Candidate search for a specified Debye temperature among crystals that contain silver

Among 11 crystals that contain silver, a crystal with a Debye temperature of 128.16 K, within 9.00 K, was sought. Candidates were calculated one after another using PBE in GPAW. For each candidate, volume per atom was available from earlier calculations and is shown here.

```
candidate	volume per atom (Å³)
MgAg (CsCl type)	18.54
TaCo2Ag (P4/mmm)	13.69
Na3Ag2Cl5 (C2/m)	22.56
Na3Li4AgS4 (P-43m)	19.41
Cs2AgSbBr6 (Fm-3m)	36.78
Ag4I3Cl (Pm-3m)	27.69
LuAg (CsCl type)	22.72
AlAgSeS (I2_12_12_1)	23.40
HfAg3 (Cu3Au type)	19.06
AgRh3 (Cu3Au type)	14.99
AgPt (P4/mmm)	16.53
```

Candidates were picked using a trend seen in earlier results for crystals that contain silver, where those with a larger volume per atom mostly showed a lower Debye temperature.

AgPt was calculated first and gave 218.33 K. The value was too high. The search moved to a larger volume per atom with LuAg (22.72 Å³), which gave 205.40 K. Being too high, the value called for a crystal with a larger volume per atom. AlAgSeS, at 23.40 Å³, was chosen and gave 241.86 K. The result for AlAgSeS moved away from the target, against the rule of thumb, so volume per atom was not all that counted. The search continued. Since the last result exceeded the target, Cs2AgSbBr6 was tried next, as its volume per atom of 36.78 Å³ was larger. It gave 131.89 K. This crystal was accepted as the one sought, which ended the search.